The search seeks, among 16 crystals of space group Pmm2, one with a transverse speed of sound of 2.778 km/s to within 0.090 km/s, calculating each candidate in turn with MACE-MPA-0+D3(BJ) in MACE. Earlier calculations provide the mean nearest-neighbour distance for every candidate, as shown below.

| candidate | mean nearest-neighbour distance (Å) |
|---|---|
| Al2In2As3P | 2.464 |
| CaZn3O4 | 2.021 |
| Ca2ScNbO6 | 2.027 |
| BaSrZrTiO6 | 2.119 |
| AlGaIn2Sb3As | 2.617 |
| Hg8Te6SeS | 2.725 |
| KLaHf2O6 | 2.186 |
| SrSn2PbO6 | 2.161 |
| Zn2Cd2GeSnO8 | 2.005 |
| BaHf2PbO6 | 2.196 |
| Al2In2Bi3P | 2.607 |
| TaNb3Sb4 | 2.779 |
| ZnCdHg2Te4 | 2.743 |
| Al2In2Sb3P | 2.563 |
| Cd8Te6SeS | 2.715 |
| KLaZr2O6 | 2.193 |

The choice is guided by earlier results for crystals of space group Pmm2, in which the transverse speed of sound is mostly lower where the mean nearest-neighbour distance is larger.

Calculation begins with CaZn3O4, whose transverse speed of sound is 2.357 km/s. To raise the result, Zn2Cd2GeSnO8, with a smaller mean nearest-neighbour distance of 2.005 Å, is calculated next: 2.756 km/s. This meets the target of 2.778 km/s within the tolerance, so the crystal is the one looked for.